**Adjusting pressure to reach a chosen minimum direct gap in RbBr (rock salt)**

The task was to determine at which pressure RbBr (rock salt) has a minimum direct gap of 5.00 eV to within 0.02 eV. I answered it with LAK runs in VASP 6.6.1. I can only run calculations at the following settings: 0, 0.5, 1 and 2 GPa.

I started at 0 GPa and obtained 4.81 eV. Because the first result was too low at the extreme setting, only one side of the range is left to search. I took 0.5 GPa next and obtained 4.90 eV. From a straight line through the last two runs I expected the target near 1.06 GPa. The run at 1 GPa, the nearest setting, gave 4.99 eV. The result lies within the tolerance of the target, so no further runs are needed.

All of the runs above are summarized in the following table, in chronological order.

```
pressure (GPa)  minimum direct gap (eV)
0                                  4.81
0.5                                4.90
1                                  4.99
```